# Target mean nearest-neighbour distance for Mg2TiGeO6 (R3): scan of biaxial strain in the (0001) plane

Sought: the biaxial strain in the (0001) plane at which Mg2TiGeO6 (R3) has a mean nearest-neighbour distance of 1.9082 Å, within 0.0007 Å. Calculations with rigid-ion Morse in LAMMPS. Of all settings, only -0.5, 0, +0.5 and +1 % can be used for runs.

At 0 % the value is 1.9040 Å.

The result is too low, and stretching a crystal usually moves its atoms apart. The search therefore continues with +1 %, giving 1.9131 Å.

A straight line through the last two results points to about +0.46 %. The nearest setting, +0.5 %, gives 1.9085 Å.

That matches 1.9082 Å within tolerance, and the search stops here, after three runs.